We want the strain along [001] under uniaxial stress at which Sc3Al2InN6 (C2) has a mean nearest-neighbour distance of 2.111 Å, within 0.001 Å. To find it, runs are made with r2SCAN in VASP 6.6.1. The choice of settings is limited to -3, -2, -1 and 0 %, and no further values can be calculated.

A first calculation at 0 % yields 2.126 Å. The current value is too high. It is known that stretching a crystal usually moves its atoms apart, so the appropriate next step is -2 %, for which the value is 2.112 Å. Since this is close enough to 2.111 Å, the search ends at this point.